Matching a set transverse speed of sound across crystals that contain germanium

The question is which of 10 crystals that contain germanium has a transverse speed of sound of 2.186 km/s, within 0.070 km/s. The transverse speed of sound is calculated for one candidate at a time with AM05 in SIESTA 5.4.2. Each candidate has a volume per atom from earlier calculations. These values are collected in the table.

| candidate | structure | volume per atom (Å³) |
|---|---|---|
| MgGeN2 | R3m | 12.3 |
| GeSn2S3 | P-3m1 | 22.6 |
| SiGeO4 | F-43m | 19.4 |
| GeO2 | rutile | 9.7 |
| LiAlGe | half-Heusler | 17.9 |
| Ba3GeO | Pm-3m | 30.7 |
| KGeI2Br | P4/mmm | 37.9 |
| TaGe | rock salt | 17.6 |
| Ge3SeS2 | P-3m1 | 20.4 |
| Ba6GeSnO2 | Fm-3m | 31.4 |

Among crystals that contain germanium, a larger volume per atom mostly goes with a lower transverse speed of sound. This rule comes from earlier results. It is used to pick the next candidate.

1. The calculation for LiAlGe comes first. Its transverse speed of sound is 4.025 km/s.
2. The target is lower. Hence KGeI2Br is tried, whose volume per atom is larger at 37.9 Å³. Its value is 1.739 km/s.
3. The last two results, joined by a straight line, suggest a volume per atom of about 34.0 Å³. Among those left, Ba6GeSnO2 (31.4 Å³) is closest, and it gives 2.231 km/s.

The crystal matches the target within the tolerance. No further candidates are needed.